At which uniaxial strain along z does the pressure of Al2CdS4 (I-4) reach 0.95 GPa, within 0.05 GPa? This was determined with PBEsol calculations in the unnamed plane-wave code. Runs are restricted to -3, -2.25, -1.5 and -0.75 %.

A value of 0.64 GPa is obtained in the first run, at -1.5 %. The value obtained so far is too low. Since stretching a crystal lowers the pressure in it, the next run uses -2.25 %, which gives 0.97 GPa. That is close enough to 0.95 GPa, and the search concludes after two runs. To obtain 0.95 GPa exactly, interpolation between the runs suggests a setting of about -2.205 %.